### Crystals of three elements: selection by minimum direct gap

One of 9 crystals of three elements is to be found whose minimum direct gap is 2.016 eV, to within 0.100 eV. MS0 calculations in VASP 6.6.1 treat one candidate at a time. The geometries come from a prior relaxation with r2SCAN.

The table lists the known mean atomic mass of each candidate.

```
candidate  structure  mean atomic mass (u)
NaAlO2      P4_12_12                  20.5
PtSnS4          Imma                  73.7
Ru2SiGe         P2_1                  75.7
MgZnS2        Pmc2_1                  38.5
LiAlO2      P4_12_12                  16.5
MgZnSe2       Pmc2_1                  61.9
MgZnO2        Pmc2_1                  30.4
MgZnTe2       Pmc2_1                  86.2
PtSnSe4         Imma                 104.9
```

Since earlier results for crystals of three elements mostly pair a higher mean atomic mass with a smaller minimum direct gap, the search is guided by the mean atomic mass.

The search starts with LiAlO2, which gives 5.514 eV.

The value exceeds the target, so the choice moves to a higher mean atomic mass. MgZnTe2 (86.2 u) gives 2.046 eV.

That is the crystal we were looking for, found after two runs.